I want to know at what biaxial strain in the (0001) plane the density of TiO (P-62m) comes to 5.102 g/cm³, within 0.010 g/cm³, and I determine this from PET-OMat-S calculations run in UPET 0.3.1. Runs are available only at -1.5, -0.75, 0, +0.75 and +1.5 %.

My first setting was 0 %, which gives 5.051 g/cm³.

It is known that stretching a crystal usually lowers its density. The value I have is too low, so I stepped to -1.5 % on the appropriate side and obtained 5.155 g/cm³.

A straight line through the last two runs reaches the target at about -0.74 %. The nearest available setting is -0.75 %, which gives 5.102 g/cm³.

The result is within tolerance of the target, so no further runs are needed. Total: three runs.